### Exercise: screening bismuth-doped crystals for a chosen change in volume per atom

Using PBEsol in VASP, I calculate the change in volume per atom of 14 bismuth-doped crystals one by one until one comes to 3.19 %, within 0.20 %. For each candidate, the distance to the site's neighbours is known from earlier work, and I collect the values in the following table.

\begin{tabular}{lrrr}
\hline
candidate & crystal structure & defect & mean distance to neighbours (Å) \\
\hline
PtTe & R-3m & Bi-doped, cell of 28 atoms & 2.922 \\
Pb6Te5Se & P-3m1 & Bi-doped, cell of 36 atoms & 3.073 \\
GeFe2O4 & spinel & Bi-doped, cell of 28 atoms & 2.180 \\
ZrTi2N3 & P-3m1 & Bi-doped, cell of 24 atoms & 2.356 \\
Hf2Ti5N7 & C2/m & Bi-doped, cell of 28 atoms & 2.335 \\
MgO & rock salt & Bi-doped, cell of 32 atoms & 2.340 \\
SrFeO2 & P4/mmm & Bi-doped, cell of 32 atoms & 2.190 \\
Zn2TeSe & R3m & Bi-doped, cell of 28 atoms & 2.637 \\
Rb2PtCl4 & P4/mmm & Bi-doped, cell of 28 atoms & 2.705 \\
Sn3Pb4Se5S2 & Imm2 & Bi-doped, cell of 28 atoms & 2.972 \\
MgZnO2 & P3m1 & Bi-doped, cell of 32 atoms & 2.221 \\
Al3Ga4As7 & R3m & Bi-doped, cell of 42 atoms & 2.649 \\
ZnTe & P6\_422 & Bi-doped, cell of 24 atoms & 2.663 \\
Sr2TiO4 & I4/mmm & Bi-doped, cell of 35 atoms & 2.154 \\
\hline
\end{tabular}

I choose the candidates using a trend from earlier results: among bismuth-doped crystals, the change in volume per atom is mostly smaller where the distance to the site's neighbours is larger. Starting with Bi-doped Pb6Te5Se, I find -0.16 %. Too low. The next candidate should have a smaller distance to the site's neighbours, so I pick Bi-doped Zn2TeSe (2.637 Å), which gives 1.87 %. By a straight line through the two latest results, the target should lie at a distance to the site's neighbours near 2.353 Å. The remaining crystal closest to this is Bi-doped ZrTi2N3 (2.356 Å). Its result is 3.32 %. This is the crystal I was after, which ends the search.